### Screening crystals of space group I-4 that contain sulfur for a target band gap

Task: find which of 8 crystals of space group I-4 that contain sulfur has a band gap of 2.350 eV, within 0.070 eV. Band gap calculated one candidate at a time with PBE0@PBE in GPAW 26.7.0. Relaxation was done separately, with PBEsol. Mean atomic mass is available for every candidate:

```
candidate  mean atomic mass (u)
SiSnS4                       46
GeSnS4                       53
ZrSnS4                       56
Li2AlInS4                    35
LiIn2AgS4                    59
LiZnPS4                      33
ZnAg2GeS4                    60
SnPbS4                       76
```

Among crystals of space group I-4 that contain sulfur, those with a higher mean atomic mass have mostly had a smaller band gap in earlier results, so the search uses mean atomic mass as a guide.

Began with GeSnS4, which gives 3.740 eV. Above target. The next candidate, SnPbS4, has a higher mean atomic mass of 76 u and returns 2.379 eV. This is the crystal sought. Search closed.